# Thickness of a film with (010) faces as a control parameter for the density of states near the Fermi level of ScCu (Cmcm)

The target is a density of states near the Fermi level of 0.909 states/eV per atom for ScCu (Cmcm), within 0.006 states/eV per atom. The corresponding thickness of a film with (010) faces is located by a sequence of PBEsol calculations in Quantum ESPRESSO 7.5. Runs can be performed at 4.9, 9.9, 14.8 and 19.8 Å and at no other settings.

A first calculation at 14.8 Å gives 0.893 states/eV per atom.
The value falls short of the target. Since one run does not indicate the direction of change, a second calculation is made at 19.8 Å. It gives 0.884 states/eV per atom.
The last step was in the wrong direction. A run on the other side, at 9.9 Å, yields 0.908 states/eV per atom.
Since this is within the tolerance, the search terminates here, having required three runs.